Which of 8 crystals of four elements has a degree of spin polarisation near the Fermi level of 39.00 %, within 2.00 %? Candidates are calculated one by one with rSCAN in GPAW. The crystal structures were relaxed beforehand with PBEsol.

For all candidates, the mean atomic mass is available beforehand:

| candidate | mean atomic mass (u) |
|---|---|
| TiWCN (P3m1) | 64 |
| Fe2BiSbO6 (R3) | 54 |
| SrLa2FeO6 (R-3) | 52 |
| CoCuAgSn (F-43m) | 87 |
| Li2TiNiS4 (P2/m) | 31 |
| CoNiPtRu (Pmmm) | 103 |
| FeCoNiPt (Pmmm) | 92 |
| Fe2BiAsO6 (R3) | 49 |

Among crystals of four elements, those with a higher mean atomic mass mostly have a lower degree of spin polarisation near the Fermi level, according to earlier results. The choice follows that. A first run on SrLa2FeO6 returns a degree of spin polarisation near the Fermi level of 99.90 %. Too high. A crystal with a higher mean atomic mass comes next: CoNiPtRu, at 103 u. It gives 18.74 %. A straight line through the last two results puts the target at a mean atomic mass of about 90 u. Closest among those left is FeCoNiPt (92 u), which gives 39.91 %. That matches 39.00 % within the tolerance, so this is the crystal.